Among 14 films with (010) faces, a crystal is sought whose ionisation energy equals 8.3 eV to within 0.1 eV. Candidates are calculated one after the other with HSE06 in VASP 6.6.1. All values refer to crystal structures that had been relaxed with PBEsol in an earlier step. The following table lists the band gap of the candidates, taken from earlier calculations.

| candidate | crystal structure | film | band gap (eV) |
|---|---|---|---|
| ZrTiO4(010) | P2/c | 11.0 Å | 4.381 |
| InBr(010) | Cmcm | 6.0 Å | 3.026 |
| ZrHfO4(010) | Pc | 15.7 Å | 5.308 |
| Ge3TeSeS(010) | Cm | 4.0 Å | 1.540 |
| Al3InBi3As(010) | Cm | 11.1 Å | 0.773 |
| TiO2(010) | Pnma | 7.5 Å | 4.880 |
| Sc2Ge2Te3Se2(010) | Cm | 8.5 Å | 1.642 |
| Cu2SnS3(010) | Cc | 5.7 Å | 0.770 |
| CdBiBrO2(010) | P2_1/m | 6.3 Å | 4.064 |
| LiAg2Br3(010) | Cmmm | 8.4 Å | 2.288 |
| PdSeS(010) | P2_1/c | 8.5 Å | 0.597 |
| PtI2(010) | P2_1/c | 12.8 Å | 1.118 |
| Al6Sb3As2P(010) | Cm | 18.7 Å | 1.056 |
| SiGe4Sn(010) | Imm2 | 8.2 Å, H-capped | 1.509 |

In earlier results for films with (010) faces, the band gap and the ionisation energy mostly rise together: a larger band gap goes with a higher ionisation energy. This is used to select candidates. The first candidate is Sc2Ge2Te3Se2(010), whose ionisation energy comes out as 5.2 eV. Since the value is too low, a candidate with a larger band gap follows, namely ZrHfO4(010) with 5.308 eV. The calculation gives 8.3 eV. The result matches the target of 8.3 eV, so this is the crystal that was looked for.